# Selecting from crystals that contain strontium by maximum zone-centre phonon frequency without LO shift

The target is a maximum zone-centre phonon frequency without LO shift of 662 cm⁻¹, with a tolerance of 20 cm⁻¹, among 10 crystals that contain strontium. Each candidate is calculated in turn with PET-MAD-S 1.6 in UPET 0.3.1.

Already available for all candidates is the mean atomic mass, given in this table.

```
candidate   structure  mean atomic mass (u)
Sr2LiInSb2     Pmn2_1                 90.09
SrCdF4           R-3m                 46.00
SrHfP6             Cm                 56.49
Sr2ZrAs4C        C2/m                 72.27
SrRu2O6         P-31m                 42.86
SrHfBr2         P-3m1                106.48
SrHfN2           R-3m                 73.53
Sr2HgPt           R3m                142.73
SrPd2BiAs        I4mm                116.87
NaSr2SiI         P4mm                 70.64
```

Guided by earlier results for crystals that contain strontium, the search assumes that a higher mean atomic mass mostly means a lower maximum zone-centre phonon frequency without LO shift.

Starting with Sr2ZrAs4C, the calculation gives 246 cm⁻¹.

Too low. The search turns to SrRu2O6, whose mean atomic mass of 42.86 u is lower, and finds 649 cm⁻¹.

Here the search is complete. This is the crystal that matches 662 cm⁻¹.